Finding the pressure that gives Ba2CaTeO6 (Fm-3m) a chosen mean nearest-neighbour distance

The aim is to find the pressure at which Ba2CaTeO6 (Fm-3m) has a mean nearest-neighbour distance of 2.131 Å, within 0.002 Å. The runs were made with PBEsol in VASP. Runs are possible at 0, 3, 6 and 12 GPa, and not at any setting in between.

The first run, at 3 GPa, gives 2.164 Å.
Here the value is too high, and pressure usually brings the atoms closer together. This points to 6 GPa as the next setting, which yields 2.152 Å.
Drawing a straight line through the two latest points puts the target at roughly 11.3 GPa. At 12 GPa, the nearest available setting, the result is 2.130 Å.
Since this falls within the tolerance, the search is complete after three runs.